We ask at which share of Ga replaced by Al the refractive index at 589 nm of Ga2TeSeS (Cc) reaches 2.482, within 0.009. We answer this with HSE06 calculations in VASP. Calculations are available only at 0, 50, 75 and 100 %.

We start at 50 %. This gives 2.512.

The first value is too high. To learn which way to move, we run at 75 %. This gives 2.477.

This agrees with the target within the tolerance, and the search ends.

Between the runs, interpolation gives about 71.4 % for exactly 2.482.